### Si5Sn3 (Cm): volume per atom against strain along [100] under uniaxial stress

We look for the strain along [100] under uniaxial stress at which Si5Sn3 (Cm) has a volume per atom of 23.84 Å³. A deviation of up to 0.02 Å³ is accepted. Each run is an LDA calculation with VASP. Runs can be done at -3.6, -2.4, -1.2 and 0 % and nowhere else. Any answer has to come from one of these settings.

At 0 %, the first calculation gives 24.34 Å³. The search stands at a value that is too high. It is known that stretching a crystal usually gives it more volume. Following that, the next setting is -1.2 %. It gives 24.18 Å³. The last two runs suggest, by a straight line, a setting of about -3.7 %. The closest we can use is -3.6 %. It gives 23.85 Å³. That is within the tolerance of the target. The search ends here.